### A search over crystals of space group Imm2 for a chosen band gap

We search 12 crystals of space group Imm2 for a band gap of 0.33 eV, allowing a deviation of 0.03 eV. The calculations, one candidate at a time, use PBE in CP2K 2026.2. All calculations start from structures that were relaxed with PBEsol in a previous step.

The following table shows the known mean atomic mass of all candidates.

| candidate | mean atomic mass (u) |
|---|---|
| SbAsTe2Se | 106.2 |
| YScInN3 | 48.5 |
| AlGa4In2N7 | 45.3 |
| Mg2Cu3O5 | 31.9 |
| Si2Ge4Sn3C | 71.5 |
| Si9Ge | 32.5 |
| AlIn2SbP2 | 73.4 |
| Hf3TaWC5 | 96.0 |
| CuAuSn2 | 124.5 |
| Ga3As2P | 65.0 |
| B3P2N | 18.1 |
| Al6CoNiRu | 42.3 |

The choice of candidates is guided by earlier results for crystals of space group Imm2, in which a higher mean atomic mass mostly comes with a smaller band gap. The first candidate is B3P2N, and the calculation gives 0.70 eV. Since we are above the target, the next candidate should have a higher mean atomic mass. We choose AlGa4In2N7, whose mean atomic mass is 45.3 u, and get 0.86 eV. The rule of thumb fails for AlGa4In2N7, whose result lies further from the target than before. The mean atomic mass alone does not settle the matter, and we carry on. Since we are above the target, the next candidate should have a higher mean atomic mass. We choose AlIn2SbP2, whose mean atomic mass is 73.4 u, and get 0.35 eV. This crystal is therefore the one we were looking for, and the search ends here.